# Finding the pressure that gives Pt3Ge (C2/m) the wanted lattice parameter c

To find out which pressure brought the lattice parameter c of Pt3Ge (C2/m) to 5.4464 Å (within 0.0030 Å), I did a series of calculations in Quantum ESPRESSO 7.5 with PBEsol. Only the settings 0, 3, 6 and 12 GPa were available for runs, so I could not check anything in between.

The first run, at 0 GPa, gave 5.4702 Å. Since pressure usually shortens the lattice parameters and the current value was too high, the next run went to 3 GPa. That run gave 5.4541 Å.

That moved in the right direction but fell short, so I went further, to 6 GPa, which gave 5.4400 Å. In the end there was no suitable setting. The target of 5.4464 Å fell between the results of 3 GPa and 6 GPa, adjacent settings whose values both lay outside the tolerance. The nearer one was 6 GPa, with 5.4400 Å, and a linear estimate placed the target near 4.6 GPa.